Searching crystals that contain potassium for a wanted volume per atom

Which of 12 crystals that contain potassium has a volume per atom of 12.029 Å³, within 1.000 Å³? The volume per atom is calculated with LDA in GPAW 26.7.0, one candidate at a time. Known in advance is the mean atomic mass of each candidate, as listed here:

| candidate | mean atomic mass (u) |
|---|---|
| RbKPb2Cl6 (P4/mmm) | 75.17 |
| K2WSnF12 (Cmmm) | 38.05 |
| KLaTe2 (R-3m) | 108.30 |
| KSc3VP4 (P-43m) | 38.76 |
| K2PtSeS (Pmmm) | 76.86 |
| CsKMgSe2 (P-4m2) | 70.85 |
| K5SeCl3 (P-62m) | 42.31 |
| KNbO2 (P6_3/mmc) | 41.00 |
| KBiS2 (R-3m) | 78.05 |
| KTlTeCl6 (F-43m) | 64.86 |
| KScNb2O6 (I-42m) | 36.59 |
| KRh2P2 (I4/mmm) | 61.37 |

The choice is guided by earlier results for crystals that contain potassium, where a larger volume per atom is mostly found together with a higher mean atomic mass. As a first candidate, KLaTe2 gives 35.880 Å³. Since the result is too high, we pick a crystal with a lower mean atomic mass, namely K5SeCl3 (42.31 u), and get 39.842 Å³. Moving to K5SeCl3 took the value away from the target. Since mean atomic mass does not tell the whole story, the search continues. Since the result is too high, we pick a crystal with a lower mean atomic mass, namely KScNb2O6 (36.59 u), and get 11.530 Å³. That is within the tolerance, so this crystal is the answer, found after three runs.